# Screening films that contain antimony for a given ionisation energy

The aim was to find, among 14 films that contain antimony, a crystal whose ionisation energy is 4.82 eV to within 0.03 eV. Each candidate was calculated separately using PBE in GPAW. The band gap of each candidate is known from earlier calculations and is listed below.

```
candidate            crystal structure                     film  band gap (eV)
Sb2Te2Se(010)                       Cm                    8.4 Å           0.92
AlInSbP(11-20)                     R3m                    8.6 Å           1.11
B2SbP(11-20)                      P3m1                    6.9 Å           0.52
AlGa2Sb2As(010)                   Imm2                    4.3 Å           1.08
BiSb(11-20)                        R3m                    9.0 Å           0.16
AgSbTeSe(11-20)                   P3m1                    4.2 Å           1.69
Al5Ga5Sb4As6(11-20)                  –  10 Å, Sb at the surface           0.44
Ga2InSb2As(11-20)                 P3m1                    6.6 Å           0.36
Sn2Sb2Se5(010)                      Cm                    8.9 Å           0.19
Sb4Te3Se3(110)                    C2/m                    7.0 Å           0.85
AlGa2Sb3(11-20)                   P3m1                    4.4 Å           1.11
In3SbP2(11-20)                    P3m1                    6.6 Å           0.61
Al2SbP(010)                         Cm                   10.4 Å           0.76
BaCd2Sb2(10-11)                  P-3m1                    3.7 Å           0.68
```

Earlier results for films that contain antimony show that those with a larger band gap mostly also have a higher ionisation energy, and this is used to guide the choice of candidates.

The first candidate is In3SbP2(11-20), with a calculated ionisation energy of 5.02 eV. Since the result is above the target, I chose a crystal with a smaller band gap, namely Ga2InSb2As(11-20) (0.36 eV), which gave 4.79 eV. This is the crystal in question, and the search ends after two runs.